For C (P6_3/mmc), the strain along [0001] under uniaxial stress is sought at which the mean nearest-neighbour distance equals 1.5377 Å to within 0.0004 Å. The calculations employ PBEsol and were run in Quantum ESPRESSO 7.5. It should be noted that results can be obtained only at -0.8, 0, +0.8 and +1.6 %.

The initial run was made at 0 % and produced 1.5362 Å. The value obtained so far is too low. Since stretching a crystal usually moves its atoms apart, the next run was made at +1.6 %, which gives 1.5386 Å.

On a straight-line estimate through the last two results, the target lies at about +1.00 %. The next run was therefore made at +0.8 %, the nearest possible setting, and gave 1.5375 Å. The result is within the tolerance, so no further runs are required.